## Finding the share of Al replaced by Sc that gives AlAgO2 (R-3m) a target median optical transition energy

The goal is the share of Al replaced by Sc that brings the median optical transition energy of AlAgO2 (R-3m) to 6.612 eV, within 0.040 eV. We calculate with r2SCAN (shifted to the HSE06 gap) in VASP. For this question, the data set offers runs at 0, 33.3, 66.7 and 100 % and nowhere else.

The search begins at 66.7 %, which gives 6.869 eV. Too high, but one run leaves the direction unknown. We therefore run at 0 %, which yields 6.482 eV. A straight line through the last two runs reaches the target at about 22 %. The nearest available setting is 33.3 %, which gives 6.630 eV. That matches the target of 6.612 eV within the tolerance, and the search ends after three runs.